For BaTiO3 (P4mm), which biaxial strain in the (110) plane gives a strain normal to the plane of -1.1 %, within 0.1 %? We answer this with calculations in the unnamed code, using PBE. The choice of settings is limited to -2.4, -1.2, +1.2 and +2.4 %, and no further values can be calculated.

The first run, at -2.4 %, gives 1.2 %. So far the result is too high. Given that a crystal that is stretched in a plane usually gets thinner across it, the setting on the side indicated is -1.2 %, and it yields 0.6 %. A straight line through the last two runs reaches the target at about +2.2 %. The nearest available setting is +2.4 %, which gives -1.1 %. The result falls within the tolerance, so no further runs are needed. In all, three runs were made.

The following table summarises each run in turn, in the order in which the calculations were done.

| strain (%) | normal strain (%) |
|---|---|
| -2.4 | 1.2 |
| -1.2 | 0.6 |
| 2.4 | -1.1 |